## Searching crystals that contain tin for a target mean nearest-neighbour distance

Which of 11 crystals that contain tin has a mean nearest-neighbour distance of 1.677 Å, to within 0.050 Å? The mean nearest-neighbour distance is calculated for one candidate at a time, with PBEsol in CP2K.

Each candidate is listed below together with its mean atomic mass, which is known in advance.

| candidate | structure | mean atomic mass (u) |
|---|---|---|
| SnSiO4 | Cc | 35.13 |
| CsRb3Au7Sn2 | R3m | 154.27 |
| PdSn | CsCl type | 112.56 |
| Li2SnF6 | P-31m | 27.40 |
| SiSn | Pm | 73.40 |
| GeSn | Pmma | 95.67 |
| LuPd2Sn | Heusler | 126.63 |
| AuSn | R-3m | 157.84 |
| SiSn2 | P3m1 | 88.50 |
| HfSiSn2O8 | Immm | 47.67 |
| Si2GeSnO8 | C2 | 31.29 |

Earlier results for crystals that contain tin show that those with a higher mean atomic mass mostly have a larger mean nearest-neighbour distance, and we use this to guide the choice.

1. We start with AuSn. Its mean nearest-neighbour distance is calculated to be 2.865 Å.
2. Too high. A lower mean atomic mass should help, so SnSiO4 is next, with a mean atomic mass of 35.13 u. It gives 1.691 Å.

That is within the tolerance, so the search ends here after two runs.